This section asks which strain along [010] under uniaxial stress gives SrHfRu2Ge2 (Pmn2_1) a mean nearest-neighbour distance of 2.6168 Å, within 0.0006 Å. Each run is a PBE calculation in GPAW. Runs are only possible at the following settings: -1, 0, +1 and +2 %.

Our first run is at 0 % and gives 2.6123 Å.

So far the value is too low. Since stretching a crystal usually moves its atoms apart, the next run moves to the side that this points to, with +2 %, and gives 2.6207 Å.

From a linear estimate based on the last two runs, the target lies at about +1.1 %. Running at +1 %, the nearest available setting, yields 2.6164 Å.

That is within the tolerance, so the search stops here.

All runs mentioned above appear in the table below, arranged in the order in which they were performed.

```json
[
  {"strain (%)": 0, "mean nearest-neighbour distance (Å)": 2.6123},
  {"strain (%)": 2, "mean nearest-neighbour distance (Å)": 2.6207},
  {"strain (%)": 1, "mean nearest-neighbour distance (Å)": 2.6164}
]
```